# Pressure required for a given minimum direct gap of AlGa2N3 (P3m1)

At what pressure does the minimum direct gap of AlGa2N3 (P3m1) equal 2.446 eV to within 0.020 eV? This is determined by PBEsol calculations in VASP. Runs can be performed at 0, 3, 6, 9 and 12 GPa, and at no other setting.

A first calculation at 12 GPa returns 2.691 eV.

An extreme setting was used first and gave a value above the target. The search is thus confined to the settings on the opposite side, of which 9 GPa is taken next. It yields 2.611 eV.

The linear estimate based on the last two runs is 2.8 GPa. At 3 GPa, the nearest setting available, the result is 2.436 eV.

The tolerance is met, and no further runs are needed. The search took three runs.